The target is a net spin moment per atom of 0.588 μB, within 0.070 μB, among 15 crystals of space group P4/mmm. Each candidate is calculated separately with PBEsol in FLEUR. The table lists the density of states near the Fermi level of each candidate from earlier calculations.

| candidate | DOS within 0.2 eV of the Fermi level (states/eV per atom) |
|---|---|
| Fe5Co2Ni2Pd | 1.1 |
| MnGa2Ir | 0.4 |
| Co2NiCu4Ir | 1.0 |
| Ba2TaFeO6 | 0.2 |
| VCo4Ni5 | 1.4 |
| NbCrC2 | 0.6 |
| Al3CoCu2 | 0.3 |
| FeCoO2 | 0.9 |
| VCo4Ru5 | 1.4 |
| Mn5Co4Ni | 0.9 |
| Ho2ZnPd | 8.6 |
| MnFe2Co | 1.1 |
| TiCu2Au | 0.8 |
| BaSrRu2O6 | 0.5 |
| Nb2CoCu | 0.8 |

Among crystals of space group P4/mmm, a higher density of states near the Fermi level mostly goes with a larger net spin moment per atom, according to earlier results. The search uses this.

The first candidate is NbCrC2, with a net spin moment per atom of 0.421 μB. The value is too low, so Fe5Co2Ni2Pd is tried next for its higher density of states near the Fermi level of 1.1 states/eV per atom. It gives 1.871 μB. This is above the target. A candidate with a lower density of states near the Fermi level should help, and TiCu2Au has one, at 0.8 states/eV per atom. Its result is 0.120 μB. Too low. Moving to a higher density of states near the Fermi level, the next candidate is Co2NiCu4Ir (1.0 states/eV per atom), which yields 0.524 μB. This crystal is the one looked for, found after four runs.